### Searching films that contain yttrium for a given band gap

Using r2SCAN in VASP 6.6.1, I calculate the band gap of 13 films that contain yttrium one by one until one comes to 4.6 eV, within 0.2 eV. For each candidate, the mean nearest-neighbour distance is known from earlier work, and I collect the values in the following table.

```
candidate      crystal structure    film  mean nearest-neighbour distance (Å)
YWN3(001)                   C2/c   5.8 Å                               1.9372
YPtSb(110)          half-Heusler   6.9 Å                               2.7641
YOF(100)                  P4/nmm   9.5 Å                               2.2409
Y2O3(010)                   Pccn  18.2 Å                               2.1647
YGa3(111)             Cu3Au type   7.3 Å                               2.8800
YRu2Si2(100)              I4/mmm   8.3 Å                               2.4957
RbYS2(11-20)                R-3m   4.1 Å                               2.7887
YSc4N5(100)                 I4/m   3.6 Å                               2.1087
Th3Y(111)             Cu3Au type   5.7 Å                               3.4070
Y2C(11-20)                  R-3m   7.1 Å                               2.2886
Ba2YNbO6(110)              Fm-3m   8.9 Å                               2.1531
YAsO4(001)                I4_1/a  11.1 Å                               1.8039
YSc2InN4(100)             I4/mmm  11.6 Å                               2.2606
```

To pick candidates, I rely on what earlier results show for films that contain yttrium: those with a larger mean nearest-neighbour distance mostly have a smaller band gap. The first candidate is RbYS2(11-20), and its band gap comes out as 3.5 eV. Too low. The next candidate should have a smaller mean nearest-neighbour distance, so I pick YRu2Si2(100) (2.4957 Å), which gives 0.0 eV. Against the rule of thumb, YRu2Si2(100) takes me further from the target. The mean nearest-neighbour distance alone does not decide the result, and I go on. I need a higher value, so I go to a crystal with a smaller mean nearest-neighbour distance. For YAsO4(001), with 1.8039 Å, I get 4.5 eV. So this crystal is the one I wanted, and I stop here.